We want to know at which biaxial strain in the (001) plane the minimum direct gap of AlInAs2 (P-4m2) comes to 0.17 eV, allowing 0.01 eV either way. LDA calculations in Quantum ESPRESSO 7.5 will tell us. The crystal structures had been relaxed with PBE before these calculations. The settings you can choose from are 0, +1, +2 and +3 %, and nothing in between can be run.

We start at +1 % and get 0.24 eV.

The result is too high, but a single run cannot tell us which way to move. A second run at +3 % gives 0.17 eV.

The result is within the tolerance, and the search is finished after two runs.